Using PBEsol in the unnamed code, I searched for the strain along [0001] under uniaxial stress that brings the maximum zone-centre phonon frequency without LO shift of Ti (P6/mmm) to 219.53 cm⁻¹, within 0.40 cm⁻¹. The settings are limited to -1.5, -0.75, 0, +0.75 and +1.5 %, so any run has to use one of them.

My first run was at +0.75 %. It gave 221.75 cm⁻¹.
The result lies above the target, but one run says nothing about the direction, so I added a run at 0 %. That gave 223.94 cm⁻¹.
The last two runs put the target at about +1.51 % on a straight line. At +1.5 %, the nearest available setting, I got 219.28 cm⁻¹.
Since this lies within the tolerance, no further runs were needed. The search took three runs in total.